Selecting by refractive index among crystals that contain tantalum

Among 9 crystals that contain tantalum, I wanted to find one with a refractive index of 2.659, allowing 0.020. Rather than calculating all of them, I computed the refractive index with PBEsol in VASP 6.6.1 for one candidate after another. The following table summarises the minimum direct gap of each candidate, taken from calculations carried out earlier.

\begin{tabular}{lrr}
\hline
candidate & structure & minimum direct gap (eV) \\
\hline
KTaO3 & R-3 & 4.618 \\
Ta2NbSbO10 & Pm & 2.223 \\
KCaZrTaO6 & F-43m & 2.687 \\
Na2TaNbO6 & Pmm2 & 2.096 \\
YScTa2O8 & P2 & 4.177 \\
ScTaO4 & I-4m2 & 2.962 \\
TaNbIn2O8 & P2 & 3.544 \\
Cs2TaNbO6 & P4/mmm & 1.342 \\
TaNbBi2O8 & P2 & 2.372 \\
\hline
\end{tabular}

For crystals that contain tantalum, previous results indicate that the refractive index is mostly lower when the minimum direct gap is larger. This tells me which candidate to take next. A first calculation, for YScTa2O8, gives 2.216. As the value is too low, I went on to Ta2NbSbO10, whose minimum direct gap of 2.223 eV is smaller. The calculation gives 2.034. The result for Ta2NbSbO10 moved away from the target, contrary to the rule of thumb, so the minimum direct gap is evidently not all that matters. I continue the search nonetheless. As the value is too low, I went on to Cs2TaNbO6, whose minimum direct gap of 1.342 eV is smaller. The calculation gives 2.648. I stop here, since this crystal meets the target of 2.659.